### The pressure at which SnO2 (rutile) attains a given volume per atom

Which pressure brings the volume per atom of SnO2 (rutile) to 12.07 Å³, within 0.05 Å³, was established by successive rev-vdW-DF2 calculations with CP2K 2026.2. Only the settings 0, 4, 8 and 12 GPa can be examined, as the runs are restricted to these values.

A first run at 12 GPa produces 11.93 Å³.

It is known that pressure lowers the volume per atom. As the result so far was too low, the search continued with 8 GPa, yielding 12.16 Å³.

Although the target of 12.07 Å³ lies between the values obtained at the neighbouring settings 8 GPa and 12 GPa, neither value is within the tolerance, so the search found no setting. The nearest result, 12.16 Å³, belongs to 8 GPa, and interpolating along a straight line gives about 9.6 GPa as the point where the target would be reached.